Which of 12 crystals that contain vanadium has a Young's modulus of 233.46 GPa, within 9.00 GPa? The Young's modulus is calculated with PET-OMAD-S in UPET, one candidate at a time. From previous calculations, the formation energy of each candidate is as follows.

\begin{tabular}{lrr}
\hline
candidate & structure & formation energy (eV/atom) \\
\hline
V2RuW & Heusler & -0.215 \\
Ta4NbVN6 & P-6 & -1.265 \\
Ti3VSi4 & Pm & -0.759 \\
Ti2NbVSi4 & Pmmm & -0.497 \\
Ta2VCN2 & Pm & -0.862 \\
TaVC2 & P4/mmm & -0.556 \\
Ti3V2N5 & R-3m & -1.649 \\
Hf3VAlSi3 & Pm & -0.642 \\
Ta2Nb2VN5 & P-6m2 & -1.334 \\
Ti2VMoN2 & Imm2 & -1.111 \\
TaNb2VAs2P2 & Pmn2\_1 & -0.844 \\
Hf4VC5 & R-3m & -0.875 \\
\hline
\end{tabular}

Guide for the search: among crystals that contain vanadium, the formation energy and the Young's modulus have mostly moved in opposite directions in earlier results, a higher formation energy going with a lower Young's modulus.

1. The first crystal calculated is Ti3V2N5, giving 381.02 GPa.
2. Result above target. Next candidate Ti2VMoN2, whose formation energy of -1.111 eV/atom is higher. It gives 235.44 GPa.

This is the crystal sought (target 233.46 GPa). Search stopped after two runs.